# Search among crystals that contain indium for a target Young's modulus

The question was which of 11 crystals that contain indium had a Young's modulus of 86.44 GPa, within 6.00 GPa. It was answered by PBEsol calculations in VASP, one candidate after another.

Earlier calculations had already given the mean nearest-neighbour distance for every candidate, as shown in the following table.

| candidate | structure | mean nearest-neighbour distance (Å) |
|---|---|---|
| ZnIn4CdO8 | F-43m | 2.1279 |
| Al2InAs3 | I-4m2 | 2.4929 |
| Al3InN4 | P-43m | 1.9389 |
| InAsO4 | I4_1/a | 1.8067 |
| AlIn3N4 | Pm | 2.0205 |
| GaIn2P3 | I-4m2 | 2.4600 |
| Al2GaInS6 | R3 | 2.4004 |
| GaInBN3 | Imm2 | 1.8337 |
| InCdBiTe | R3m | 2.8592 |
| Al4GaInP6 | C222 | 2.3785 |
| GaIn2Cu3O6 | P-3m1 | 1.9048 |

Candidates were chosen using a trend seen in earlier results for crystals that contain indium, where a larger mean nearest-neighbour distance mostly came with a lower Young's modulus.

1. First, InAsO4 was calculated, giving 138.66 GPa.
2. The value exceeded the target, so the search moved to a larger mean nearest-neighbour distance, taking AlIn3N4 (2.0205 Å). It gave 169.74 GPa.
3. The result for AlIn3N4 moved away from the target, against the rule of thumb, so the mean nearest-neighbour distance was not all that mattered. The search continued. To bring the value down, a larger mean nearest-neighbour distance was needed. GaIn2P3, with a mean nearest-neighbour distance of 2.4600 Å, came next and gave 94.79 GPa.
4. The straight line through the two latest results met the target at a mean nearest-neighbour distance of about 2.5090 Å, and Al2InAs3, at 2.4929 Å, was the nearest candidate left. It gave 87.88 GPa.

The value was within the tolerance, so this crystal was taken as the result of the search.